The task is to find the biaxial strain in the (001) plane at which Al2Ga2InAs5 (Cm) has a volume per atom of 23.21 Å³, within 0.06 Å³. The calculations use r2SCAN in VASP. Results can be obtained at -2, -1, 0, +1 and +2 % only.

The first run, at 0 %, gives 23.83 Å³. So far the value is too high. It is known that stretching a crystal usually gives it more volume. This points to -1 % as the next setting. The result is 23.54 Å³. Joined by a straight line, the last two runs reach the target at about -2.1 %. So the next run is at -2 %, the nearest setting available. It gives 23.24 Å³. This is within the tolerance. The search ends.